# Target volume per atom for Al4Se3S (P3m1): a search over biaxial strain in the (0001) plane

The aim is to find the biaxial strain in the (0001) plane at which Al4Se3S (P3m1) has a volume per atom of 23.522 Å³, to within 0.060 Å³. I use PBE+D3(BJ) in VASP 6.6.1. Available settings: -0.8, 0, +0.8 and +1.6 %. Calculations at other settings are not possible.

Starting at +1.6 %, I get 24.229 Å³. The value so far is too high. Since stretching a crystal usually gives it more volume, I moved to 0 %, which gives 23.683 Å³. The linear estimate from the last two runs is about -0.47 %. I run the closest setting, -0.8 %, and get 23.406 Å³. Outcome: no suitable setting. -0.8 % and 0 % are neighbouring settings whose results enclose 23.522 Å³, but each misses the tolerance. Best of the two is -0.8 % (23.406 Å³). By linear interpolation the target would be met at about -0.46 %.

Table of runs, in order of execution:

```json
[
  {"strain (%)": 1.6, "volume per atom (Å³)": 24.229},
  {"strain (%)": 0, "volume per atom (Å³)": 23.683},
  {"strain (%)": -0.8, "volume per atom (Å³)": 23.406}
]
```